**Finding the pressure that gives AlN (wurtzite) a chosen minimum direct gap**

For AlN (wurtzite) we are looking for the pressure that gives a minimum direct gap of 4.56 eV, with a tolerance of 0.04 eV. The calculations use PBE in Quantum ESPRESSO 7.5. The crystal structures were relaxed beforehand with PBEsol, and these calculations start from those structures. The settings we can run are 0, 5, 10 and 20 GPa, and those are the only ones available to us.

A first run at 0 GPa gives 4.20 eV. Starting at the edge of the available settings gave a value below what we want. Nothing lies past that edge, so the search can only continue inward, with 5 GPa. That run gives 4.39 eV.

From the last two runs, a linear estimate says about 9.5 GPa. We go to 10 GPa, as close as we can get, and the result is 4.58 eV. That is within the tolerance of the target, so the search ends here.